# Finding the strain along [110] under uniaxial stress that gives TiO2 (I4_1/amd) a prescribed band gap

The question to be answered is at which strain along [110] under uniaxial stress the band gap of TiO2 (I4_1/amd) reaches 2.092 eV, within 0.006 eV. It is answered by calculations with PBEsol in CP2K. It is assumed that runs are possible at -2, -1, 0, +1 and +2 % and at no other settings.

First, the calculation is carried out at +1 %. The result is 1.997 eV. A value below the target is obtained, and a second point is needed to see the trend. At +2 %, the result is 1.962 eV. If the last two points are joined by a straight line, the target is met at roughly −1.7 %. At −2 %, the nearest setting that can be used, the result is 2.089 eV. The target of 2.092 eV is thus met within the tolerance, and the search is complete after three runs.